The task is to find the share of In replaced by Ga that brings the lattice parameter b of Sc4AlIn3N8 (Cm) to 3.1872 Å, within 0.0060 Å. Each run uses PBEsol in VASP 6.6.1. Runs are possible at 0, 33.3, 66.7 and 100 % only.

The search begins at 33.3 %, which yields 3.1535 Å.

The value is too low, and a single run gives no direction, so the next run uses 66.7 %. It yields 3.1132 Å.

The last two runs, joined by a straight line, point to about 5 %. The search takes 0 %, the nearest available, and obtains 3.1898 Å.

This meets the target of 3.1872 Å within the tolerance, so no further run follows.

The table below lists every run described above, in the order of execution.

```json
[
  {"share replaced (%)": 33.3, "b (Å)": 3.1535},
  {"share replaced (%)": 66.7, "b (Å)": 3.1132},
  {"share replaced (%)": 0, "b (Å)": 3.1898}
]
```